# Search over share of Se replaced by Te for the target mean nearest-neighbour distance of WSe2 (P6_3/mmc)

At which share of Se replaced by Te does the mean nearest-neighbour distance of WSe2 (P6_3/mmc) come to 2.68 Å, within 0.01 Å? Calculations with rVV10 in VASP answer this. The accessible settings are limited to 0, 12.5, 62.5, 75 and 100 %.

The search starts at 62.5 %, which gives 2.66 Å. Too low. To establish the direction, the next run is at 75 %, which gives 2.68 Å. This satisfies the tolerance, so no further runs are needed. Total: two runs.